**A screen of crystals of four elements by volume per atom**

The runs below search 10 crystals of four elements for one whose volume per atom is 23.068 Å³, allowing 0.900 Å³ either way. Each run covers one candidate and uses PET-MAD-S 1.6 in UPET.

Below, the candidates are listed with their mean atomic mass, which did not need to be calculated for the search.

| candidate | structure | mean atomic mass (u) |
|---|---|---|
| Si8GeSnC10 | R3m | 26.81 |
| Be2Hg3Se4S | I-4m2 | 96.77 |
| ScGa2BN4 | Pm | 31.41 |
| HfMoSiN | R3m | 79.13 |
| NbSi2Ge2C | P3m1 | 51.06 |
| ZnHg3SeS3 | Pm | 105.29 |
| ZrHfNb2O8 | P-4m2 | 48.63 |
| VWPC | R3m | 69.44 |
| Cs2AgAsBr6 | P4/mmm | 92.80 |
| Cs2InAgBr6 | Fm-3m | 96.79 |

The choice of candidates is guided by earlier results for crystals of four elements. In these, a higher mean atomic mass has mostly come with a larger volume per atom. The search starts with ZnHg3SeS3, whose volume per atom turns out to be 25.217 Å³. The last result is too high, so a crystal with a lower mean atomic mass is next: Cs2InAgBr6, whose mean atomic mass is 96.79 u. It gives 33.745 Å³. Cs2InAgBr6 did not follow the rule of thumb: its result lies further from the target. The mean atomic mass is therefore not all that matters. The search goes on. To bring the result down, the search picks a crystal with a lower mean atomic mass: VWPC (69.44 u). It gives 11.998 Å³. By a linear estimate from the last two results, the target corresponds to a mean atomic mass near 83.36 u. The closest remaining candidate is HfMoSiN (79.13 u), which yields 13.723 Å³. That is below the target. The next candidate therefore has a higher mean atomic mass: Be2Hg3Se4S, at 96.77 u, which gives 23.349 Å³. This is the crystal that was looked for, found after five runs.